Task: among 13 crystals that contain nickel, find one with a Debye temperature of 358.5 K ± 6.0 K. Each candidate is calculated separately with EAM in LAMMPS 22 Jul 2025. The candidates and their mean nearest-neighbour distances, as obtained in earlier calculations:

<table>
<tr><th>candidate</th><th>mean nearest-neighbour distance (Å)</th></tr>
<tr><td>Fe7NiPt8 (Cmmm)</td><td>2.6104</td></tr>
<tr><td>Ni4Pt (R-3m)</td><td>2.4897</td></tr>
<tr><td>NiPd (WC type)</td><td>2.6536</td></tr>
<tr><td>Co3NiCu5Pt (P4mm)</td><td>2.5224</td></tr>
<tr><td>Fe6CoNi (Amm2)</td><td>2.4615</td></tr>
<tr><td>Fe2Co5Ni3 (P3m1)</td><td>2.5026</td></tr>
<tr><td>Co5Ni2Cu (P3m1)</td><td>2.5018</td></tr>
<tr><td>Fe3Co3Ni2 (P2/m)</td><td>2.5101</td></tr>
<tr><td>NiCu5AgPt (Pmm2)</td><td>2.5427</td></tr>
<tr><td>Fe8Ni3Cu (P-3m1)</td><td>2.5290</td></tr>
<tr><td>NiCuPt (P3m1)</td><td>2.5259</td></tr>
<tr><td>FeCo2Ni4Pt (P4mm)</td><td>2.4921</td></tr>
<tr><td>Fe2NiPt (R3m)</td><td>2.5277</td></tr>
</table>

The mean nearest-neighbour distance serves as a guide here, since earlier results for crystals that contain nickel show that a larger mean nearest-neighbour distance mostly comes with a lower Debye temperature.

We start with NiPd and obtain 298.0 K. The value falls short of the target, so the next candidate has a smaller mean nearest-neighbour distance. NiCu5AgPt, at 2.5427 Å, gives 262.6 K. The result for NiCu5AgPt moved away from the target, against the rule of thumb, so the mean nearest-neighbour distance is not all that matters. Since that is too low, Fe6CoNi, with a smaller mean nearest-neighbour distance of 2.4615 Å, is next. Result: 429.5 K. A straight line through the last two results gives a target mean nearest-neighbour distance of about 2.4960 Å. FeCo2Ni4Pt, at 2.4921 Å, is the closest one left and yields 358.6 K. The crystal fits the target 358.5 K. The search is finished.